At which biaxial strain in the (0001) plane does the Fermi velocity of NbN (NiAs type) reach 4.33 ×10⁵ m/s, within 0.01 ×10⁵ m/s? I answer this question with PBE calculations in SIESTA 5.4.2. I can only run the calculation at the following settings: -1, -0.5, 0, +0.5 and +1 %.

I start with a run at 0 % and obtain 4.41 ×10⁵ m/s.

That is too high, and a single run does not tell me which way to go, so I make a second run at +1 %. It gives 4.47 ×10⁵ m/s.

The linear estimate from the last two runs puts the target at about -1.33 %. The nearest setting I can use is -1 %, and there I get 4.33 ×10⁵ m/s.

The result is close enough to the target, so I end the search after three runs.